Adjusting biaxial strain in the (111) plane to reach a target density in W (bcc)

This search looks for the biaxial strain in the (111) plane that brings the density of W (bcc) to 18.66 g/cm³ within 0.04 g/cm³. All runs use MACE-MPA-0 in MACE. We can run the calculations at -2, -1, 0, +1 and +2 %, and at no other settings.

Starting at 0 %, the calculation gives 19.08 g/cm³. Our value at this stage is too high, and stretching a crystal usually lowers its density. The next setting is therefore +2 %, with a result of 18.67 g/cm³. With this result inside the tolerance, no further runs are needed.